For Sc5AlIn2N8 (P2), the biaxial strain in the (001) plane is sought at which the volume per atom equals 11.327 Å³ to within 0.020 Å³. The calculations employ SevenNet-0 and were run in SevenNet. It should be noted that results can be obtained only at -2.25, -1.5, -0.75 and 0 %.

The initial run was made at 0 % and produced 11.455 Å³. It is established that stretching a crystal usually gives it more volume. Given that the value so far is too high, the next setting to examine is -1.5 %, and its result is 11.224 Å³.

A linear estimate from the last two results places the target at about -0.83 %. The run was made at -0.75 %, the closest setting available, and yielded 11.340 Å³. This lies within the tolerance of the target, and the search is concluded after three runs.